Identifying a crystal with a given density of states near the Fermi level among crystals of space group R-3m that contain ruthenium

The task is to find, among 8 crystals of space group R-3m that contain ruthenium, a crystal whose density of states near the Fermi level is 1.397 states/eV per atom, within 0.040 states/eV per atom. Each candidate is calculated in turn with LDA as implemented in GPAW 26.7.0. The calculations start from structures that had been relaxed with PBEsol.

The mean atomic mass of each candidate is already known and is listed below.

```
candidate,mean atomic mass (u)
NiRu,79.9
PdRuSi4,53.3
V2CoRuSi2,53.0
IrRu,146.6
NiRuSi4,45.4
RhRu,102.0
CoRu,80.0
CoRuSi4,45.4
```

Earlier results for crystals of space group R-3m that contain ruthenium show a tendency for the density of states near the Fermi level to be higher when the mean atomic mass is higher. This is used to guide the selection.

1. Starting with NiRu, we obtain a density of states near the Fermi level of 1.311 states/eV per atom.
2. Because this is too low, the search moves to CoRu, a crystal with a higher mean atomic mass of 80.0 u. Its result is 1.393 states/eV per atom.

With this result, the crystal sought has been found, after two runs in total.